**Selection among films with (100) faces by ionisation energy**

Problem: which of 11 films with (100) faces has an ionisation energy of 10.621 eV within 0.200 eV? The ionisation energy is calculated one candidate at a time with PBE0@PBE in GPAW. Crystal structures were relaxed beforehand with PBE. The table lists the band gap of each candidate as obtained in earlier calculations.

| candidate | crystal structure | film | band gap (eV) |
|---|---|---|---|
| MgZnO2(100) | Pmn2_1 | 5.0 Å | 4.7 |
| SiO2(100) | rutile | 4.2 Å | 7.3 |
| Cd3TeSeS(100) | Imm2 | 4.4 Å | 3.1 |
| Al3Ga2As5(100) | Imm2 | 6.1 Å | 1.5 |
| SrCaH4(100) | Pmn2_1 | 7.5 Å | 4.8 |
| AlGa3InP5(100) | – | 9 Å, In at the surface | 2.6 |
| AlGa3BP5(100) | – | 9 Å, B at the surface | 2.2 |
| SnPbSe2(100) | P4/nmm | 6.5 Å | 1.5 |
| Ge4Se5S3(100) | C2 | 15.3 Å | 3.0 |
| BaBrCl(100) | P4/nmm | 12.3 Å | 6.7 |
| GeSnO4(100) | P-42_1m | 4.7 Å | 4.6 |

In earlier results for films with (100) faces, the ionisation energy mostly rises with the band gap: a larger band gap goes with a higher ionisation energy. The candidates are chosen accordingly.

Run 1: Ge4Se5S3(100), 6.761 eV. The result falls short of the target. The next candidate has a larger band gap: SiO2(100) (7.3 eV), giving 10.668 eV. This is the crystal sought. The search is complete after two runs.